Al3Ga4P7 (R3m): setting the volume per atom by way of the biaxial strain in the (0001) plane

The question here is at which biaxial strain in the (0001) plane the volume per atom of Al3Ga4P7 (R3m) reaches 21.07 Å³, within 0.07 Å³, and we answer it with PET-OMat-S calculations in UPET. We're limited here, because the only settings available for a run are -1, 0, +1 and +2 %.

The first run is at 0 %, and it comes out at 20.87 Å³. What we have so far is too low. Physics helps here: stretching a crystal usually gives it more volume. Following that, the next setting is +2 %, and it gives 21.52 Å³. The linear estimate from the last two runs is about +0.6 %. We take +1 %, as close as we can get, which gives 21.20 Å³. So 0 % and +1 % sit next to each other in the list of settings, and the target, 21.07 Å³, falls between their results, yet neither is close enough. The best we can do is +1 %, which gives 21.20 Å³. Drawing a straight line between the two results, the target would be reached at about +0.6 %.

The following table lists each of these runs, from the first one to the last.

```
strain (%),volume per atom (Å³)
0,20.87
2,21.52
1,21.20
```